# Search among crystals of space group P6_3mc for a given density

One candidate at a time, MACE-MPA-0+D3(BJ) calculations in MACE 0.3.16 give the density of 14 crystals of space group P6_3mc, until one reaches 3.33 g/cm³ within 0.20 g/cm³. Each candidate's mean atomic mass is already available, as listed below.

| candidate | mean atomic mass (u) |
|---|---|
| YInCO | 58 |
| NbAlC2 | 36 |
| CdI2 | 122 |
| HfSiC2 | 58 |
| AlIn3N4 | 53 |
| HfSiO4 | 45 |
| YAlCO | 36 |
| SiC | 20 |
| TiCO4 | 21 |
| Al2GaN3 | 28 |
| YGaCO | 47 |
| In4PN3 | 67 |
| TiSnO4 | 38 |
| In3AsP2 | 80 |

Earlier results for crystals of space group P6_3mc show that those with a higher mean atomic mass mostly have a higher density, which guides the choice. The first candidate is TiCO4, with a density of 2.10 g/cm³. The value is below the target. A candidate with a higher mean atomic mass, HfSiO4 at 45 u, gives 3.22 g/cm³. The result meets the target of 3.33 g/cm³ within tolerance, and the search ends with this crystal after two runs.